Calculations with PBEsol in GPAW tell us at which strain along [100] under uniaxial stress the uniaxial stress of PdPt3 (Cmmm) equals 0.771 GPa within 0.200 GPa. The available runs use -1, -0.5, +0.5 and +1 %, and nothing lies in between.

At -0.5 %, the first calculation yields -1.020 GPa. The current result is too low. Since more stretching needs more tensile stress, the next run moves to +0.5 %, which gives 0.854 GPa.

That is close enough to the target of 0.771 GPa, and the search ends here. Between the runs, the value would equal 0.771 GPa exactly at about +0.456 %.